Search among 13 crystals that contain tantalum for a mean nearest-neighbour distance of 1.928 Å (tolerance 0.030 Å). Each candidate run separately, r2SCAN in the unnamed code. Mean atomic mass of each candidate, already known:

<table>
<tr><th>candidate</th><th>mean atomic mass (u)</th></tr>
<tr><td>Ta3C2 (P-3m1)</td><td>113.37</td></tr>
<tr><td>Li3TaO4 (Pmn2_1)</td><td>33.22</td></tr>
<tr><td>Na2LiTaSe3S (Cm)</td><td>62.86</td></tr>
<tr><td>TiTaCN (P3m1)</td><td>63.71</td></tr>
<tr><td>Ta3Al4C6 (R-3m)</td><td>55.60</td></tr>
<tr><td>TaMoN2 (P-6m2)</td><td>76.23</td></tr>
<tr><td>TaSi3C4 (Cm)</td><td>39.16</td></tr>
<tr><td>TaSi4Ge4C (Imm2)</td><td>59.58</td></tr>
<tr><td>Sc2TaNbO8 (I-4)</td><td>40.98</td></tr>
<tr><td>TaW5Mo2 (I4/mmm)</td><td>161.51</td></tr>
<tr><td>TaNb2C3 (P-6m2)</td><td>67.13</td></tr>
<tr><td>TiTaCN (R3m)</td><td>63.71</td></tr>
<tr><td>Ti3TaSi6Ge2 (C2)</td><td>53.19</td></tr>
</table>

Previous results for crystals that contain tantalum: higher mean atomic mass, mostly larger mean nearest-neighbour distance. Used to order the candidates.

Li3TaO4 first. Result 1.892 Å. Below target, so higher mean atomic mass next: TaSi3C4, mean atomic mass 39.16 u, gives 1.788 Å. Against the heuristic: TaSi3C4 is further from the target. Mean atomic mass is not all that counts. Continuing. To bring the result up, Ta3Al4C6 is calculated next, with a higher mean atomic mass of 55.60 u. It gives 2.061 Å. Estimate by straight line: mean atomic mass ≈ 47.59 u. Next Ti3TaSi6Ge2 (53.19 u): 2.552 Å. Away from the target with Ti3TaSi6Ge2, contrary to what mean atomic mass suggested. Continuing the search. Being too high, the value calls for a lower mean atomic mass. For Sc2TaNbO8, with 40.98 u, the result is 1.932 Å. This crystal fits. No further candidates checked.